**Looking through crystals of space group P3m1 for a set minimum direct gap**

Here are 10 crystals of space group P3m1. We want one whose minimum direct gap comes to 1.27 eV, within 0.07 eV. Candidates are calculated one after another with PBEsol in Quantum ESPRESSO. The following table shows the formation energy of each candidate. These values come from earlier calculations.

| candidate | formation energy (eV/atom) |
|---|---|
| ZnBePbSe3 | -0.48 |
| Mg3BeO4 | -2.59 |
| ZnCd3Te4 | -0.35 |
| CuAgB2H8 | 0.10 |
| Sc2GaN3 | -1.36 |
| Sc5In3N8 | -1.18 |
| Zn5PbS6 | -0.70 |
| Zn3HgS4 | -0.63 |
| Y3GaN4 | -1.29 |
| MgZn2CdSe4 | -0.75 |

Past calculations on crystals of space group P3m1 point to a trend. A higher formation energy mostly comes with a smaller minimum direct gap. This guides the choice of candidates.

1. First up is ZnCd3Te4, with a result of 0.64 eV.
2. That is too low, so the next candidate should have a lower formation energy. The choice is MgZn2CdSe4, whose formation energy is -0.75 eV/atom. It gives 0.94 eV.
3. A linear estimate from the last two results points to a formation energy near -1.19 eV/atom. The closest remaining candidate is Sc5In3N8, with -1.18 eV/atom. Its result is 0.92 eV.
4. The guide misleads here. The result for Sc5In3N8 moved away from the target, showing that the formation energy is not everything. We keep going. Since the value fell short of the target, Sc2GaN3 was chosen for its lower formation energy of -1.36 eV/atom. Its result was 2.41 eV.
5. The last two results define a straight line. It reaches the target at a formation energy of roughly -1.22 eV/atom. Y3GaN4, at -1.29 eV/atom, is the nearest candidate left, and it gives 1.22 eV.

That result is close enough to the target of 1.27 eV. The search ends with this crystal.